Using PBE in VASP 6.6.1, we will calculate the formation energy of 10 crystals that contain hafnium one by one until we find one at -1.9939 eV/atom, allowing a deviation of 0.1000 eV/atom. Since the volume per atom of each candidate was calculated earlier, we can list it right away:

```json
[
  {"candidate": "HfTi2MoSi4 (Pmm2)", "volume per atom (Å³)": 15.51},
  {"candidate": "Hf3NbO8 (P2/m)", "volume per atom (Å³)": 12.55},
  {"candidate": "ZrHfTi2Si8 (Cm)", "volume per atom (Å³)": 15.48},
  {"candidate": "HfAl2PbO6 (P-3m1)", "volume per atom (Å³)": 12.42},
  {"candidate": "Zr2Hf2NbN5 (C2/m)", "volume per atom (Å³)": 11.70},
  {"candidate": "HfTaSi (Pnma)", "volume per atom (Å³)": 17.71},
  {"candidate": "HfSnPb2O6 (Pmm2)", "volume per atom (Å³)": 14.39},
  {"candidate": "ZrHf2GeO8 (Pmm2)", "volume per atom (Å³)": 11.17},
  {"candidate": "Ce3HfO8 (P4/mmm)", "volume per atom (Å³)": 12.88},
  {"candidate": "Hf2SnO6 (Immm)", "volume per atom (Å³)": 11.06}
]
```

Earlier results for crystals that contain hafnium show that those with a larger volume per atom mostly have a higher formation energy. We can use this to guide the choice.

Starting with ZrHfTi2Si8, the calculation yields -0.5800 eV/atom.

The value lies above the target. A crystal with a smaller volume per atom is therefore next: Ce3HfO8, whose volume per atom is 12.88 Å³. It gives -3.4312 eV/atom.

A straight line through the last two results puts the target at a volume per atom of about 14.19 Å³. Among the crystals left, HfSnPb2O6 comes nearest (14.39 Å³), and it gives -1.9818 eV/atom.

This is the crystal we were looking for, so the search is finished.